For BaAlGeH (P3m1), we search for the pressure that brings the mean nearest-neighbour distance to 2.121 Å, accepting any result within 0.002 Å. All runs use PBEsol in CP2K 2026.2. Runs are available at 0, 2, 4 and 8 GPa and at no other settings.

We begin at 4 GPa and obtain 2.140 Å.
The value obtained so far is too high. Since pressure usually brings the atoms closer together, the next run uses 8 GPa, which gives 2.121 Å.
With this result inside the tolerance, we stop after two runs.